For Al3InN4 (P3m1), we vary the pressure and calculate the lattice parameter a with PBE+D3(BJ) in CP2K 2026.2 until it meets 3.13 Å, within 0.01 Å. Our setup supports runs at 0, 5, 10 and 15 GPa only.

The first run, at 0 GPa, gives 3.21 Å. Because pressure usually shortens the lattice parameters, a result that is too high points to 10 GPa as the next setting. That run gives 3.15 Å. A linear estimate from the last two runs puts the target near 13.3 GPa. We run at 15 GPa, the closest available setting, and obtain 3.13 Å. After three runs, the setting 15 GPa gives 3.13 Å and so meets the target.